# Density of Nb3Mn8Al (P3m1) as a function of biaxial strain in the (0001) plane

The target is a density of 8.095 g/cm³ for Nb3Mn8Al (P3m1), to within 0.010 g/cm³. The setting varied is biaxial strain in the (0001) plane, and each run uses PBE in VASP. Calculations are available only at the following settings: -3, -2, -1 and 0 %.

A first calculation at -3 % returns 8.248 g/cm³.

It is known that stretching a crystal usually lowers its density. With the current value too high, the next run uses -2 % and yields 8.177 g/cm³.

A straight line through the last two runs reaches the target at about -0.8 %. The nearest available setting is -1 %, which gives 8.097 g/cm³.

With that, the result lies within the tolerance, and the search stops after three runs.